Which of 12 crystals of space group Pmc2_1 has a mean nearest-neighbour distance of 2.532 Å, within 0.040 Å? We answer this by calculating the mean nearest-neighbour distance with r2SCAN in the unnamed plane-wave code, one candidate after the other. Each candidate's mean atomic mass is known in advance. The values are:

| candidate | mean atomic mass (u) |
|---|---|
| Ga2SbAs | 84.03 |
| Nb3BC | 60.31 |
| Cs2Sn2Br5Cl | 93.82 |
| AlBN2 | 16.45 |
| Zr2SiC | 55.64 |
| GaInAsP | 72.61 |
| NiPdSi2 | 55.32 |
| GaInN2 | 53.14 |
| BaNa2CdSb2 | 89.87 |
| ZnCdTe2 | 108.25 |
| InAgSnO4 | 57.91 |
| GaInSbN | 80.08 |

To choose the next candidate, the workflow relies on earlier results for crystals of space group Pmc2_1: in these, a higher mean atomic mass mostly comes with a larger mean nearest-neighbour distance.

The search begins with GaInAsP, whose mean nearest-neighbour distance is 2.435 Å. Since the value is too low, we pick GaInSbN, whose mean atomic mass is higher at 80.08 u. The calculation gives 2.206 Å. With GaInSbN, the value moved away from the target instead of toward it. The mean atomic mass alone does not decide the outcome, and we continue. Since the value is too low, we pick Cs2Sn2Br5Cl, whose mean atomic mass is higher at 93.82 u. The calculation gives 3.008 Å. The linear estimate from the last two results is a mean atomic mass of about 85.67 u. We take Ga2SbAs, the nearest candidate left with 84.03 u, and obtain 2.508 Å. Since this matches 2.532 Å within the tolerance, the search ends with this crystal.